The task for Ga4Bi2SbP (I-42m) is to find the share of Ga replaced by Al that brings its formation energy to -0.193 eV/atom, within 0.003 eV/atom, using PET-MAD-S 1.6 calculations in UPET. Runs can be done at 0, 25, 50, 75 and 100 % only.

Starting point 25 % yields -0.152 eV/atom. That is too high, and one run does not show which way to move, so a second run goes at 0 %. It gives -0.143 eV/atom. Since the value moved the wrong way, 75 %, on the other side, is tried next and gives -0.179 eV/atom.

That step went the right way but not far enough, so the next run goes further, to 100 %. It gives -0.194 eV/atom. That is within tolerance, so the search stops here. Exactly -0.193 eV/atom would correspond to about 98.3 %, interpolated between runs.